## Selecting from crystals of three elements by band gap

Among 8 crystals of three elements, one with a band gap of 0.4 eV (tolerance 0.1 eV) is sought. Candidates are calculated one after the other with PBEsol in Quantum ESPRESSO. Before these calculations, all structures were relaxed with LDA. Each candidate's mean atomic mass, which is known beforehand, is given below.

| candidate | structure | mean atomic mass (u) |
|---|---|---|
| Al2PdRu | P4/mmm | 65 |
| MgZnO2 | Cmmm | 30 |
| Ga3As2P | Imm2 | 65 |
| GaInSb2 | R3m | 107 |
| TaNbSb2 | Imm2 | 129 |
| Si2GeN4 | P2_1/m | 26 |
| Al2InAs3 | I-4m2 | 66 |
| AlIn3N4 | Cm | 53 |

In earlier results for crystals of three elements, crystals with a higher mean atomic mass were mostly found to have a smaller band gap. This is taken into account when selecting the next candidate.

The first candidate is TaNbSb2, and its band gap comes out as 0.0 eV.

To bring the value up, we go to a lower mean atomic mass. The candidate GaInSb2, at 107 u, gives 0.0 eV.

That is below the target, so we choose Al2PdRu, whose mean atomic mass of 65 u is lower. It gives 0.0 eV.

This is too low, so a crystal with a lower mean atomic mass is next: AlIn3N4, whose mean atomic mass is 53 u. It gives 0.4 eV.

This crystal therefore meets the requirement, which completes the search.